# Crystals of space group I-4m2 screened for a given effective hole mass

The question was which of 16 crystals of space group I-4m2 would give an effective hole mass of 1.47 mₑ, with a tolerance of 0.10 mₑ. Candidates were calculated one after the other with PBEsol in VASP 6.6.1.

We started from the band gap of the candidates, which earlier calculations had already provided, as given below.

```
candidate	band gap (eV)
Al2GaAs2P	1.3
Zn2HgS3	0.9
Zn2CdTe2Se	0.8
NbInSi2O8	3.0
MgCd4Se5	0.8
YTaSiGeO8	3.5
Lu2TaNbO8	4.2
CsGaF4	5.7
Be2Cd3Se4S	1.0
Cd7Se2S5	0.8
AlGa2N3	2.4
Al2Ga3N5	2.5
Lu2H2C	0.5
Zn3Hg2SeS4	0.3
LiLaTa2O7	2.2
NbAlO4	1.7
```

Previous results for crystals of space group I-4m2 pointed to a larger effective hole mass in those with a larger band gap, and this served as the guide for the search. First, Cd7Se2S5 was calculated, giving an effective hole mass of 0.25 mₑ. The value fell short of the target, so the search turned to a crystal with a larger band gap, LiLaTa2O7 at 2.2 eV. The result was 1.48 mₑ. This was the crystal we had been looking for, and the search ended there.